Finding the share of O replaced by S that gives MgAl2O4 (Cmcm) a chosen lattice parameter b

The question is this. At which share of O replaced by S does the lattice parameter b of MgAl2O4 (Cmcm) reach 9.48 Å, within 0.02 Å? We answer it with calculations using r2SCAN in the unnamed code. Only a fixed set of settings can be run: 0, 2.5, 4.17 and 6.25 %.

We start at 0 %. The result is 9.17 Å. The opening run, at one extreme of the settings, fell short of the target. Because of this, only settings on one side are left. We try 4.17 % next and obtain 9.36 Å. The last two runs define a straight line. It meets the target at about 6.8 %, so we take the nearest setting, 6.25 %. The result is 9.48 Å. We are now within the tolerance, and the search is complete.

The table below lists every run described above, in the order in which it was made.

| share replaced (%) | b (Å) |
|---|---|
| 0 | 9.17 |
| 4.17 | 9.36 |
| 6.25 | 9.48 |